# Adjusting share of Ga replaced by In to reach a set lattice parameter a for GaSbTeSe2 (single layer)

The share of Ga replaced by In is sought at which GaSbTeSe2 (single layer) has a lattice parameter a of 3.978 Å (tolerance 0.010 Å). Runs are done with SevenNet-l3i5+D3(BJ) in SevenNet. Calculations are restricted to the settings 0, 33.3, 66.7 and 100 %.

Run 1 at 33.3 %: 3.946 Å.

Too low. With one point the trend is unknown, so 66.7 % is tried next, giving 3.996 Å.

The target of 3.978 Å lies between the results for 33.3 % and 66.7 %, which are neighbouring settings, but neither result falls within tolerance. The closest is 66.7 %, at 3.996 Å. Linear interpolation between the two reaches the target at about 55 %. The search ends without a matching setting.